Calculations with PBEsol in VASP were used to find the share of Mg replaced by Zn at which Mg2GeO4 (spinel) has a refractive index of 2.06, within 0.02. The calculations are limited to 0, 25, 50, 75 and 100 %.

We started at 25 % and obtained 1.92. The result fell short of the target. A second run at 50 % was needed to see which way to move, and it gave 2.00.

A straight line through the last two runs reaches the target at about 69 %. The nearest available setting is 75 %, which gave 2.07. This run, at 75 %, gave 2.07 and met the target. In total, the search took three runs.

The table below lists all runs described above in the order in which they were performed.

```
share replaced (%),long-wavelength refractive index
25,1.92
50,2.00
75,2.07
```